### Finding the pressure at which Al4Ga2Sb3N3 (P3m1) reaches a target density

Goal: find the pressure that gives Al4Ga2Sb3N3 (P3m1) a density of 5.052 g/cm³, to within 0.007 g/cm³. Method: rVV10 in the unnamed plane-wave code. The available settings are 0, 0.5, 1, 1.5 and 2 GPa. No other values can be run.

First run: 0 GPa. Result: 4.897 g/cm³. The current result is too low. We know that pressure raises the density. So we move to 0.5 GPa. The result there is 4.937 g/cm³.

Draw a straight line through the last two points. It hits the target near 1.94 GPa. The next run is at 2 GPa and gives 5.047 g/cm³. Close enough. The search stops after three runs.